For Au3PtSn2Bi2 (P3m1), the aim was to find the pressure at which the density reaches 12.472 g/cm³, to within 0.010 g/cm³. The calculations were made with PBE in the unnamed plane-wave code. The calculations can only be carried out at 0, 0.5, 1 and 2 GPa, so the answer is limited to these settings.

The first run, at 0 GPa, gave 12.179 g/cm³.
With the result too low, I relied on the fact that pressure raises the density. That points towards 1 GPa, which gave 12.330 g/cm³.
A linear estimate from the last two runs places the target at about 1.94 GPa. I ran the nearest available setting, 2 GPa, and obtained 12.472 g/cm³.
With this result the target is met within the tolerance, after three runs.